At which pressure does the band gap of In4As3P (R3m) reach 0.98 eV, within 0.02 eV? This is answered by calculations with LAK in VASP. All calculations start from structures that were relaxed earlier with PBEsol. Within this protocol, a run can be made at each of 0, 1, 2 and 4 GPa, and at no setting outside this list.

Run 1 is made at 0 GPa. It gives 0.78 eV.

At the outer end of the range, the first run fell short of the target. This leaves one direction open, and the protocol continues with 2 GPa. The value obtained there is 0.97 eV. This value satisfies the tolerance, so the protocol stops at this point.